Using PBE+D3(BJ) in VASP 6.6.1, we search for the pressure that gives ReMoS4 (P-6m2) a volume per atom of 16.398 Å³, within 0.070 Å³. The choice is limited to 0, 2, 4 and 6 GPa, because runs were possible only at these settings.

A first run at 0 GPa results in 17.000 Å³. Up to this point the value was too high. It is known that pressure lowers the volume per atom, so the search moved to 2 GPa and obtained 16.445 Å³. This is within the tolerance, so the search ended after two runs.